Search among 12 crystals with the cubic Laves structure for a density of states near the Fermi level of 1.613 states/eV per atom, within 0.040 states/eV per atom. Each density of states near the Fermi level is calculated separately, with PBE in CP2K 2026.2. The table lists the mean nearest-neighbour distance of each candidate. The values come from earlier calculations.

| candidate | mean nearest-neighbour distance (Å) |
|---|---|
| Zn2Pb | 2.99 |
| TaV2 | 2.66 |
| Ru2Mo | 2.67 |
| LaMg2 | 3.31 |
| Ga2Pb | 3.10 |
| Cd2Bi | 3.20 |
| BaAl2 | 3.20 |
| TaCo2 | 2.51 |
| LaNi2 | 2.77 |
| Au2Bi | 3.02 |
| ScAl2 | 2.83 |
| YRh2 | 2.83 |

Among crystals with the cubic Laves structure, earlier results link the two properties. When the mean nearest-neighbour distance is larger, the density of states near the Fermi level is mostly lower. The choice follows this.

1. The search begins with Ga2Pb, whose density of states near the Fermi level is 0.438 states/eV per atom.
2. The result is below the target. So the next pick is TaCo2, with a smaller mean nearest-neighbour distance of 2.51 Å. It gives 1.618 states/eV per atom.

This crystal matches the target 1.613 states/eV per atom. The search stops after two runs.